We seek the strain along [001] under uniaxial stress at which ZnF2 (rutile) has a band gap of 6.016 eV, to within 0.009 eV. The answer comes from HSE06@PBE calculations run in GPAW. The crystal structures were relaxed beforehand with PBE. No settings other than -3, -1.5, 0, +1.5 and +3 % can be run.

Starting at 0 %, the calculation returns 5.936 eV. The value so far falls short of the target. To find the direction, a second run is made at -1.5 %, which gives 5.980 eV. A straight line through the last two runs reaches the target at about -2.7 %. The nearest available setting is -3 %, which gives 6.018 eV. This meets the target of 6.016 eV within the tolerance. Three runs were needed in total.